**Which biaxial strain in the (100) plane sets the density of Cu2SnS3 (Cc) to a given value**

Calculations with PBEsol in VASP were used to find the biaxial strain in the (100) plane at which the density of Cu2SnS3 (Cc) is 4.89 g/cm³, within 0.01 g/cm³. There are no runs outside -1.6, -0.8, 0, +0.8 and +1.6 %, so intermediate settings cannot be checked.

I began at 0 % and got 4.84 g/cm³. The value so far is too low. Since stretching a crystal usually lowers its density, the next setting to try is -1.6 %, which gives 4.94 g/cm³. A straight-line estimate through the last two runs gives about -0.80 %. Running the nearest setting, -0.8 %, yields 4.89 g/cm³. That is close enough to 4.89 g/cm³ to be within the tolerance, so no further runs are needed.